Problem: at which biaxial strain in the (001) plane does the band gap of Rb2TiCu2S4 (P4_2/mcm) reach 1.644 eV, within 0.005 eV? We answer this with WC calculations in Quantum ESPRESSO 7.5. The crystal structures used here had previously been relaxed with r2SCAN. Calculations are available only at the following settings: -0.5, 0, +0.5 and +1 %.

The first run, at 0 %, gives 1.612 eV. One run cannot show whether to increase or decrease the setting, and the value is too low. At −0.5 % we obtain 1.580 eV. The linear estimate from the last two runs is about +0.50 %. Taking the nearest setting, +0.5 %, we find 1.644 eV. This is within the tolerance, so the search ends.